This memo describes a search among 13 films that contain oxygen for one with an ionisation energy of 6.4 eV, within 0.1 eV. Candidates are calculated one by one with r2SCAN in the unnamed code. Earlier calculations provide the mean nearest-neighbour distance for each candidate. These values are given in the following table.

```
candidate	crystal structure	film	mean nearest-neighbour distance (Å)
Al2O3(11-20)	R-3	9.6 Å	1.804
Li2ScInO4(100)	I-4m2	8.5 Å	2.093
YNbO4(010)	C2/c	10.9 Å	1.929
NbGaO4(001)	P2/c	7.4 Å	1.888
In2Ge2O7(110)	C2/m	10.5 Å	1.820
In2O3(0001)	R-3c	12.3 Å	2.086
BaZrO3(100)	I4/mcm	11.9 Å	2.161
SnSiO4(110)	C222_1	15.4 Å	1.681
YAlO3(11-20)	R-3c	10.6 Å	1.932
La3LuO6(010)	Cm	7.7 Å	2.237
SrZrTiPbO6(100)	I-4	8.6 Å	2.048
TiGeO4(010)	Cmmm	9.6 Å	1.877
InBiO3(11-20)	R3c	8.8 Å	2.113
```

Among films that contain oxygen, a larger mean nearest-neighbour distance has in earlier results mostly gone with a lower ionisation energy. The choice of candidates is guided accordingly. A first calculation, for InBiO3(11-20), gives 6.2 eV. Since the result falls short of the target, the next candidate should have a smaller mean nearest-neighbour distance. This is In2O3(0001) (2.086 Å), which gives 6.4 eV. This crystal meets the target of 6.4 eV within the tolerance and is the one sought.